The question was which of 8 crystals that contain aluminium had a transverse speed of sound of 3.880 km/s, within 0.050 km/s. We calculated the transverse speed of sound one candidate at a time, with PBEsol in the unnamed code.

We started from earlier results. The table gives the volume per atom for each candidate.

```
candidate           volume per atom (Å³)
ScAlO3 (Cm)                        10.67
ThAl3 (P6_3/mmc)                   20.78
MgZrAl2O6 (P4/mmm)                  9.50
Al2Au2SeS3 (C2)                    20.84
AlInP2 (I-42d)                     22.71
Al2In2SbAs3 (Pm)                   26.75
AlAgS2 (P3m1)                      17.87
Ta2Al5Rh (P4/mmm)                  15.49
```

We relied on a trend seen in crystals that contain aluminium. Where the volume per atom was larger, the transverse speed of sound was mostly lower. The next candidate was picked on that basis.

The first candidate was MgZrAl2O6. Its transverse speed of sound came out as 5.120 km/s. This was too high. We picked AlAgS2, with a larger volume per atom of 17.87 Å³. The result was 2.777 km/s. We drew a straight line through the last two results. It reached the target at a volume per atom of about 13.93 Å³. The closest remaining candidate was Ta2Al5Rh (15.49 Å³). It gave 3.131 km/s. A straight line through the last two results put the target at a volume per atom of about 10.45 Å³. Of the crystals left, ScAlO3 came nearest, with 10.67 Å³. It gave 3.863 km/s. That result lay within the tolerance. This was the crystal looked for, found after four runs.